## Finding a crystal with a given shear modulus among crystals that contain germanium

To find which of 10 crystals that contain germanium reaches a shear modulus of 18.0 GPa within 2.0 GPa, candidates are calculated in turn with PET-OMat-S in UPET 0.3.1. The volume per atom of each candidate is already known from earlier calculations and is listed in the table below.

```
candidate     structure  volume per atom (Å³)
Si3GeSnC             P1                19.090
LaCoAgGe2         I-4m2                19.439
PtRuSiGe             Pm                15.137
SiGe3Sn6Pb2          C2                32.803
NbMnGe2            P2_1                15.896
Ge4Se5S3             C2                28.378
Si4Ge3SnPbC3         Cm                17.766
Li2Ga2SiGe        P-4m2                17.427
Na2GePbS4          C2/m                22.496
Fe3Ge2            P-6m2                13.681
```

The search is guided by a trend seen in earlier results for crystals that contain germanium, where a larger volume per atom mostly comes with a lower shear modulus. The first calculation, for Si4Ge3SnPbC3, yields a shear modulus of 33.6 GPa. To bring the value down toward the target, we move to a larger volume per atom with Na2GePbS4, whose volume per atom is 22.496 Å³. Its result is 19.1 GPa. Its result matches the target of 18.0 GPa within the tolerance, so the search stops after two runs with this crystal.